The workflow varies the biaxial strain in the (001) plane for BaAl2Si2 (Pnma). It stops when the calculated density is within 0.006 g/cm³ of 3.500 g/cm³. All runs use PBE in VASP. Runs are possible only at the following settings: -2.25, -1.5, -0.75 and 0 %.

The starting setting is -1.5 %. The calculated value there is 3.581 g/cm³. The current value is too high. It is known that stretching a crystal usually lowers its density. The search therefore moves to -0.75 %, which gives 3.541 g/cm³. The last two results define a straight line. This line meets the target at about +0.02 %. The next run uses the nearest setting, 0 %, and gives 3.500 g/cm³. The result matches the target of 3.500 g/cm³ within the tolerance. No further runs are needed.